Target strain normal to the plane for Cd3Pb3Se4S2 (P4mm): search over biaxial strain in the (110) plane

At which biaxial strain in the (110) plane does the strain normal to the plane of Cd3Pb3Se4S2 (P4mm) come to -0.32 %, within 0.05 %? Calculations with r2SCAN in VASP 6.6.1 are used to answer this. Runs can be performed at -1.6, -0.8, +0.8 and +1.6 %, and at no other setting.

Run 1 is made at -0.8 % and gives 0.31 %. It is known that a crystal that is stretched in a plane usually gets thinner across it. As the value was too high, the search moved to +1.6 %, and the result was -0.46 %. A straight line through the last two runs reaches the target at about +1.16 %. The nearest available setting is +0.8 %, which gives -0.21 %. Neither +0.8 % nor +1.6 % gives a result within the tolerance of the target value, although the target of -0.32 % lies between their results and no setting lies between them. The best available result is -0.21 %, at +0.8 %. By linear interpolation, the target would be reached near +1.15 %.